The aim is to find the biaxial strain in the (001) plane at which the in-plane stress of ZrHf2TiO8 (Pm) equals -2.59 GPa to within 0.50 GPa. I use MACE-MPA-0 calculations carried out with MACE 0.3.16. Only the settings -3, -1.5, +1.5 and +3 % could be computed, so the answer has to be chosen from among them.

At +3 %, the first calculation yields 4.04 GPa.

At this point my result was too high. It is known that more stretching needs more tensile stress, so the next setting I chose was -1.5 %, and it yielded -2.43 GPa. This matches the target of -2.59 GPa within the tolerance, so I stopped the search after two runs.